### Target volume per atom of Ti3VN4 (Pm-3m): search over pressure

Sought: the pressure at which Ti3VN4 (Pm-3m) has a volume per atom of 9.03 Å³, within 0.03 Å³. Calculated with MACE-MPA-0 in MACE. Calculations can be run at 0, 2.5, 5 and 10 GPa only.

First run at 10 GPa: 8.94 Å³.

So far the result is too low, and because pressure lowers the volume per atom, the search moves to 5 GPa: 9.09 Å³. The search ends without a match. The results for 5 GPa and 10 GPa, which are neighbours, bracket 9.03 Å³, yet both fall outside the tolerance. The closest is 5 GPa at 9.09 Å³, and linear interpolation puts the target near 7.0 GPa.